Which of the 12 crystals that contain tellurium has a density of 6.548 g/cm³, give or take 0.100 g/cm³? I checked one candidate at a time with PBEsol calculations in VASP. The mean atomic mass was already known for every candidate, as listed below.

```
candidate    structure  mean atomic mass (u)
Zn4Te3S          P-43m                  84.5
MgZnTe2            R3m                  86.2
Mg2Zn3PbTe6       P3m1                 101.5
ZnCd5Te3Se3         Cm                 103.9
InTe              C2/m                 121.2
Ca2TeSe         P4/mmm                  71.7
Cd2PbTe3          P3m1                 135.8
GeSn2Te2Se        P3m1                 107.4
AgBiTe2            R3m                 143.0
V2TeSe            C2/m                  77.1
Hg3TeS2          I-4m2                 132.2
Mg3ZnCd2Te6       P31m                  94.1
```

For crystals that contain tellurium, previous results suggest that the mean atomic mass and the density mostly rise together. Candidates with a higher mean atomic mass should therefore have a higher density, and I chose on that basis.

1. The first candidate was Zn4Te3S, and its density came out as 5.487 g/cm³.
2. That is too low, so the next candidate needed a higher mean atomic mass: GeSn2Te2Se, with 107.4 u. It gave 6.410 g/cm³.
3. To bring the value up, I chose InTe, with a higher mean atomic mass of 121.2 u, and it gave 6.609 g/cm³.

The target is met by InTe, with 6.609 g/cm³, and the search needed three runs.